We want to know at which pressure the volume per atom of LiCuAgS2 (I-4m2) reaches 14.53 Å³, within 0.10 Å³. We answer this with PBEsol calculations in CP2K 2026.2. Runs are available at 0, 2, 4 and 8 GPa and at no other settings.

At 2 GPa, the starting point, the calculation yields 15.26 Å³. The value obtained so far is too high. Since pressure lowers the volume per atom, the next run uses 8 GPa, which gives 14.26 Å³. The target lies between the results at 2 GPa and 8 GPa, so the next run is at 4 GPa, between them. It gives 14.88 Å³. No setting reaches the target of 14.53 Å³. It lies between the results for the neighbouring settings 4 GPa and 8 GPa, but neither is within the tolerance. The closest is 8 GPa, with 14.26 Å³. A straight line between the two results would reach the target at about 6.3 GPa.

The following table gathers the runs described above, kept in the order in which they were done.

\begin{tabular}{lr}
\hline
pressure (GPa) & volume per atom (Å³) \\
\hline
2 & 15.26 \\
8 & 14.26 \\
4 & 14.88 \\
\hline
\end{tabular}